# Screening single layers for a target ionisation energy

This search identifies, among 10 single layers, a crystal whose ionisation energy equals 5.545 eV within 0.050 eV, calculating one candidate at a time (rev-vdW-DF2, VASP 6.6.1).

From earlier calculations, the candidates have the following band gaps:

\begin{tabular}{lr}
\hline
candidate & band gap (eV) \\
\hline
MnGeCl6 & 0.8 \\
ZnPtO2 & 0.7 \\
BiSb3Te3Se3 & 0.6 \\
MoSiH4N2 & 1.8 \\
MnI2 & 0.9 \\
VTe2 & 0.0 \\
ScAlCl6 & 3.8 \\
Bi & 0.5 \\
PdPtS4 & 1.1 \\
MoCl3 & 0.5 \\
\hline
\end{tabular}

The choice is guided by earlier results for single layers: those with a larger band gap mostly have a higher ionisation energy.

First, ScAlCl6 is calculated: 8.141 eV.

The result exceeds the target. Next is MnI2, with a smaller band gap of 0.9 eV, which yields 5.523 eV.

This crystal is the one sought, and the search ends.